Question: at which isotropic strain does the pressure of TiN (rock salt) reach 63.7 GPa, within 3.0 GPa? We answer this with PBE calculations in the unnamed code. Runs can be done at -5.31, -4.85, -4.26, -1.15, -1.09 and +4.15 % and nowhere else. Any answer has to come from one of these settings.

The first run, at -1.09 %, gives 9.7 GPa. The last result is too low. The relevant physics is that compressing the lattice raises the pressure. -4.26 % lies on the side this suggests. Its result is 47.6 GPa. Drawing a straight line through the last two results gives about -5.607 %. The next run is at -5.31 %, the nearest option. The result is 64.0 GPa. The result falls within the tolerance. The search is done, with three runs in total.